### Which of the crystals that contain zinc has the required transverse speed of sound

We look among 14 crystals that contain zinc for one with a transverse speed of sound of 2.167 km/s, to within 0.070 km/s. Each candidate is calculated separately with PET-MAD-S 1.6 in UPET 0.3.1. The mean atomic mass is already known for every candidate and is listed below.

```
candidate             mean atomic mass (u)
Mg2Zn2TeSe3 (Cm)                      68.0
ZnHgSe2 (P6_3mc)                     106.0
ZnCd3Te2Se2 (Fmm2)                   102.0
Mg3Zn5Te8 (Pmm2)                      88.8
ZnCdHgSe3 (P3m1)                     102.5
ZnCdC2N4 (R-3m)                       32.2
ZnGeCS (Pmm2)                         45.5
ZnGaAgSe3 (Cm)                        80.0
ZnCd2Se3 (I-4m2)                      87.9
ZnGeTe2 (R-3m)                        98.3
Zn2Be2SeS3 (P3m1)                     40.5
ZnBeGeSnP4 (Aem2)                     48.7
Zn4In2CuAgSe8 (Amm2)                  80.9
LiZnPTe4 (I-4)                        87.7
```

For crystals that contain zinc, previous results indicate that the transverse speed of sound mostly falls as the mean atomic mass rises: a higher mean atomic mass tends to mean a lower transverse speed of sound. The choice of candidate follows this trend.

The first candidate is ZnHgSe2, and its transverse speed of sound comes out at 1.696 km/s.

The result falls short, so we pick Mg3Zn5Te8, with a lower mean atomic mass of 88.8 u. Its result is 1.937 km/s.

A straight line through the last two results suggests a mean atomic mass near 72.4 u. Mg2Zn2TeSe3, at 68.0 u, is the nearest remaining candidate and yields 2.191 km/s.

That meets the requirement, and this crystal is the one the search was after. The search took three runs.